The aim is to determine at which biaxial strain in the (0001) plane the density of CdGeP2 (R3m) reaches 4.52 g/cm³, within 0.02 g/cm³. This is addressed with calculations at the LDA level in CP2K 2026.2. Calculations are available only at -3, -1.5, 0, +1.5 and +3 %.

Initially, a run is made at 0 %. It returns 4.61 g/cm³. Because stretching a crystal usually lowers its density, a value that is too high points to +1.5 % as the next setting. This run gives 4.52 g/cm³. The value is thus close enough to the target of 4.52 g/cm³, and the search concludes.